Goal: find, among 11 crystals that contain lanthanum, a crystal with a maximum atomic spin moment of 2.359 μB, within 0.100 μB. We run LDA in VASP on one candidate at a time. For the structures, we started from ones relaxed with PBE.

Let's start from what we have: the density of states near the Fermi level of every candidate, known from earlier calculations.

| candidate | DOS within 0.2 eV of the Fermi level (states/eV per atom) |
|---|---|
| La2CoSnO6 (Fm-3m) | 0.196 |
| NaLaVO4 (I4mm) | 0.501 |
| NaLaRu2O6 (P4/mmm) | 0.738 |
| La2AlRuO6 (P4/mmm) | 0.377 |
| RbLaRu2O6 (P4/mmm) | 0.728 |
| LaCoSi (P4/nmm) | 0.628 |
| KLaRu2O6 (P4/mmm) | 0.741 |
| LaTiO3 (P3m1) | 0.636 |
| LaCrGe3 (P6_3/mmc) | 0.392 |
| La2TiFeO6 (P4/mmm) | 0.355 |
| LaMnO3 (cubic perovskite) | 0.256 |

Earlier results for crystals that contain lanthanum show that those with a higher density of states near the Fermi level mostly have a smaller maximum atomic spin moment. We can use that to guide the choice.

Our first calculation is for NaLaVO4, and it gives 0.652 μB.

Since the result is below the target, we pick LaMnO3 with its lower density of states near the Fermi level of 0.256 states/eV per atom. That gives 3.080 μB.

Fitting a straight line through the last two results, we'd want a density of states near the Fermi level of roughly 0.329 states/eV per atom. La2TiFeO6 comes closest among the rest at 0.355 states/eV per atom. It gives 2.413 μB.

So this is the crystal we were looking for.